**A screen of crystals of space group P6_3mc that contain oxygen for a given maximum zone-centre phonon frequency without LO shift**

Target: a maximum zone-centre phonon frequency without LO shift of 1047.5 cm⁻¹ ± 20.0 cm⁻¹, sought among 10 crystals of space group P6_3mc that contain oxygen. Each candidate is a separate SevenNet-l3i5 calculation in SevenNet. Previous calculations supply the mean nearest-neighbour distance of each candidate, shown in the table that follows.

| candidate | mean nearest-neighbour distance (Å) |
|---|---|
| MgCd4O5 | 2.156 |
| SnSiO4 | 1.670 |
| ZnO | 2.004 |
| TiSiO4 | 1.663 |
| Mg2Ge3O8 | 1.935 |
| AlNO4 | 1.431 |
| Mg2Hf3O8 | 2.063 |
| VAlO4 | 1.733 |
| SiGe6O8 | 1.845 |
| SiPb6O8 | 2.028 |

The choice was guided by earlier results for crystals of space group P6_3mc that contain oxygen: where the mean nearest-neighbour distance is larger, the maximum zone-centre phonon frequency without LO shift is mostly lower.

A first calculation for SiPb6O8 returns 809.9 cm⁻¹.

Too low. Moving to a smaller mean nearest-neighbour distance, the search takes SiGe6O8, at 1.845 Å, which returns 811.1 cm⁻¹.

To bring the value up, a candidate with a smaller mean nearest-neighbour distance is needed. TiSiO4, whose mean nearest-neighbour distance is 1.663 Å, gives 1058.3 cm⁻¹.

The search ends with this crystal, whose result is within the tolerance.